Matching a target mean nearest-neighbour distance among crystals of space group C2/m

The aim is to find, among 11 crystals of space group C2/m, one with a mean nearest-neighbour distance of 2.457 Å, give or take 0.040 Å. Candidates are calculated one by one with PET-MAD-S 1.6+D3(BJ) in UPET. Already known for all candidates is the mean atomic mass, listed below.

```json
[
  {"candidate": "ScGaN2", "mean atomic mass (u)": 36},
  {"candidate": "AlSe", "mean atomic mass (u)": 53},
  {"candidate": "Mg2SnBr6", "mean atomic mass (u)": 72},
  {"candidate": "ZrHfMo4O16", "mean atomic mass (u)": 41},
  {"candidate": "ZrHf4S10", "mean atomic mass (u)": 75},
  {"candidate": "Sc5AlN6", "mean atomic mass (u)": 28},
  {"candidate": "TiSiO4", "mean atomic mass (u)": 23},
  {"candidate": "Sc5InN6", "mean atomic mass (u)": 35},
  {"candidate": "W2TeSe3", "mean atomic mass (u)": 122},
  {"candidate": "Sc5GaN6", "mean atomic mass (u)": 32},
  {"candidate": "Bi2Sb4Te7Se2", "mean atomic mass (u)": 130}
]
```

Earlier results for crystals of space group C2/m show that those with a higher mean atomic mass mostly have a larger mean nearest-neighbour distance, which helps guide the choice. The search opens with ZrHf4S10, and the result is 2.541 Å. That is too high, so a crystal with a lower mean atomic mass is next: Mg2SnBr6, whose mean atomic mass is 72 u. It gives 2.705 Å. Contrary to the rule of thumb, Mg2SnBr6 moved the result away from the target. Other factors besides mean atomic mass are at work, so the search continues. Since the value was above the target, we chose a crystal with a lower mean atomic mass. The choice was AlSe, at 53 u, which gave 2.449 Å. That is a match, which ends the search after three runs.